Among 12 crystals that contain zirconium, a crystal is sought whose formation energy is 0.452 eV/atom ± 0.100 eV/atom. Candidates are calculated one by one with r2SCAN+D3(BJ) in the unnamed plane-wave code. Known mean nearest-neighbour distance of the candidates (earlier calculations):

| candidate | structure | mean nearest-neighbour distance (Å) |
|---|---|---|
| ZrTiSe5S | Pm | 2.45 |
| ZrHf3Se3S5 | Cm | 2.57 |
| ZrPtSe2S2 | Pm | 2.48 |
| LaZr2CuO6 | P4/mmm | 2.20 |
| ZrHfTiGeO8 | P2 | 1.92 |
| Lu2Zr2O7 | Fd-3m | 2.12 |
| ZrSnS4 | P2/m | 2.55 |
| Zr3HfO8 | P-4m2 | 2.07 |
| ZrTiSi2 | Pmn2_1 | 2.52 |
| LiZrTa | P6_3/mmc | 2.74 |
| ZrHf2Se2S4 | Cm | 2.57 |
| ZrTiSe3S3 | Pm | 2.39 |

Rule from earlier results, limited to crystals that contain zirconium: a larger mean nearest-neighbour distance mostly goes with a higher formation energy. This rule guides the choice.

ZrTiSe3S3 is calculated first. Its formation energy is -1.227 eV/atom.

The value is below the target, which calls for a larger mean nearest-neighbour distance. LiZrTa, at 2.74 Å, gives 0.386 eV/atom.

The tolerance is met, and this crystal is the one looked for. The search took two runs.